The goal is a distance to the site's neighbours of 2.080 Å, within 0.006 Å, for Ti6AlGaC2 (P4/mmm), and the setting we vary is the share of Ti replaced by Mg. All runs use MACE-MPA-0 in MACE 0.3.16. Because runs can only be done at 0, 4.17, 8.33 and 16.67 %, the question has to be settled at one of these settings.

The first run, at 8.33 %, gives 2.123 Å.

That is above the target. To see which way the value moves, we also ran at 16.67 % and obtained 2.157 Å.

The value changed in the wrong direction, so we go to the other side, to 4.17 %, and get 2.101 Å.

The direction is right but the step was too small. Going further to 0 % gives 2.069 Å.

We have to stop here without a match. The settings 0 % and 4.17 % sit next to each other, and their results bracket the target of 2.080 Å, but both miss it by more than the tolerance allows. The better one is 0 %, at 2.069 Å, and a straight line between them crosses the target near 1.4 %.